# Screening of crystals of space group R-3 that contain oxygen by refractive index

To find a refractive index of 2.400 within 0.020 among 11 crystals of space group R-3 that contain oxygen, the candidates are calculated one by one with PBE in Quantum ESPRESSO.

For each candidate, the minimum direct gap is known from earlier calculations and is given below.

```
candidate	minimum direct gap (eV)
La2TiZnO6	3.1
TiZnO3	3.1
Li8ZrO6	5.2
MgSiO3	6.0
CaSnB2O6	4.0
Li8PbO6	2.5
NaSbO3	2.8
CdTiO3	3.0
MgCdC2O6	4.3
WTeO6	2.1
La2MgTiO6	3.3
```

Among crystals of space group R-3 that contain oxygen, a larger minimum direct gap mostly goes with a smaller value of refractive index, according to earlier results. The search makes use of this. For La2TiZnO6, the first candidate, the calculation gives 2.363. This result is too low, so the next candidate has a smaller minimum direct gap: CdTiO3, with 3.0 eV. It gives 2.388. This crystal matches the target 2.400, so the search stops here after two runs.